This section searches for the biaxial strain in the (0001) plane that brings the mean nearest-neighbour distance of Na2Be3S4 (P-6m2) to 2.24 Å, within 0.01 Å. All runs use PBEsol in Quantum ESPRESSO 7.5. Our runs are limited to the settings -1.2, 0, +1.2 and +2.4 %.

We begin with a run at +1.2 %, which gives 2.22 Å.

So far the result is too low. We know that stretching a crystal usually moves its atoms apart. This points to +2.4 %, which yields 2.24 Å.

This lies within the tolerance of the target, so the search ends after two runs.